The question was at which pressure the volume per atom of Nb5CN4 (R-3m) reached 10.67 Å³, within 0.01 Å³. I answered it with calculations using r2SCAN in VASP. The calculations could only be run at 0, 3, 6 and 9 GPa.

At 0 GPa, the first result was 10.87 Å³. The result so far was too high, and pressure lowers the volume per atom. That pointed to 6 GPa as the next setting, which gave 10.67 Å³. That matched the target of 10.67 Å³ within the tolerance, so I stopped.